This study addressed the biaxial strain in the (001) plane required for an in-plane stress of -5.579 GPa in GeC (rock salt), within 1.000 GPa. The in-plane stress was calculated with GFN1-xTB using tblite 0.8.0. Only the settings -3, -1.5, +1.5 and +3 % were available for the calculations.

The starting point was -3 %, with a result of -11.436 GPa. It is known that more stretching needs more tensile stress. As the current value was too low, -1.5 % was tried next and yielded -5.268 GPa. This value fell within the tolerance, so the search was concluded after two runs. From interpolation between the runs, the exact target of -5.579 GPa was estimated at about -1.58 %.